The question was which of 9 crystals of space group P-6m2 that contain germanium had an elastic constant C13 of 29 GPa, within 3 GPa. It was answered by PBEsol calculations in GPAW 26.7.0, one candidate after another.

The formation energy of each candidate was known from earlier calculations and is listed below.

\begin{tabular}{lr}
\hline
candidate & formation energy (eV/atom) \\
\hline
Ge3C & 0.578 \\
TaRuGe & -0.391 \\
RuMoGe & -0.198 \\
NbRuGe & -0.438 \\
Cr3Ge2 & 0.027 \\
Ge3Sn & 0.048 \\
Fe3Ge2 & -0.126 \\
SiGe3 & 0.024 \\
VRuGe & -0.271 \\
\hline
\end{tabular}

For crystals of space group P-6m2 that contain germanium, earlier results indicated that the elastic constant C13 is mostly lower where the formation energy is higher. This was used to pick candidates. First, NbRuGe was calculated, giving 101 GPa. Since the value was too high, Ge3Sn was calculated next, as its formation energy of 0.048 eV/atom was higher. The result was 28 GPa. With this, the crystal matching 29 GPa had been found, after two runs.